Single layers: picking one by its electron affinity

Which of these 11 single layers has an electron affinity of 4.2 eV, within 0.1 eV? We find out by running PBE+D3(BJ) in the unnamed code on one candidate at a time. Earlier calculations tell us the band gap of all the candidates. Let us write them down.

| candidate | band gap (eV) |
|---|---|
| NbI2O | 0.82 |
| Hf3SeS5 | 0.96 |
| Au2SO4 | 1.70 |
| ZrTiSnSe6 | 0.21 |
| CaHBr | 4.24 |
| CaBiS2F | 0.78 |
| HfPt2S6 | 1.26 |
| AlHO2 | 4.27 |
| CdBr2 | 3.30 |
| WS2 | 1.92 |
| MnBi2Te4 | 0.62 |

We lean on a trend from earlier results. In single layers, the ones with a larger band gap mostly show a smaller electron affinity, and that tells us where to look.

We try Hf3SeS5 first and find 5.1 eV. Too high. We move to a larger band gap and take Au2SO4, whose band gap is 1.70 eV. It gives 4.1 eV. That is the one we want, so we stop the search after two runs.